We determine the biaxial strain in the (001) plane at which the mean nearest-neighbour distance of Zr2HfTiO8 (Immm) reaches 1.9877 Å within 0.0020 Å, using PET-MAD-S 1.6+D3(BJ) calculations in UPET. Within this study, simulations are restricted to -1.6, -0.8, 0, +0.8 and +1.6 %.

The first run, at 0 %, gives 2.0133 Å. Because stretching a crystal usually moves its atoms apart, a result that is too high points to -0.8 % as the next setting. This run gives 2.0015 Å. A straight line through the last two runs reaches the target near -1.74 %. The nearest available setting, -1.6 %, gives 1.9890 Å. Agreement with the target of 1.9877 Å is within the tolerance, which concludes the search after three runs.